Our goal: tune the share of Ge replaced by C until the mean nearest-neighbour distance of Si3Ge2 (Cm) comes to 2.0050 Å, to within 0.0200 Å. Each run is a SevenNet-0 calculation done in SevenNet. Keep in mind that runs are possible only at 0, 25, 50 and 75 %, and at no other setting.

A first run at 25 % gives 2.2116 Å. That is too high, and from one run we can't tell which way to go. So we try 0 % as well, which gives 2.3914 Å. A straight line through the two most recent points crosses the target at about 54 %. Running at the nearest setting, 50 %, gives 2.0168 Å. This is close enough to 2.0050 Å, and we can stop after three runs.